For AlInO3 (P6_3/mmc), the aim is to find the pressure at which the lattice parameter a comes to 3.252 Å within 0.002 Å. Calculations with PBE, carried out in VASP, settle the matter. At our disposal are runs at the settings 0, 3, 6 and 9 GPa and at no others, and it is within this set that the answer has to be found.

The first run, at 3 GPa, gives 3.269 Å. It is known that pressure usually shortens the lattice parameters. With the current value too high, this fixes the side on which the search must continue, and the run with 9 GPa returned 3.237 Å. Taking the last two results as lying on a straight line gives an estimate of about 6.2 GPa for the target. The closest setting available is 6 GPa, where the calculation gives 3.252 Å. This lies within the tolerance, and the search ends here.

For reference, the table below lists every run discussed so far, arranged in the sequence in which each was made.

```
pressure (GPa)  a (Å)
3               3.269
9               3.237
6               3.252
```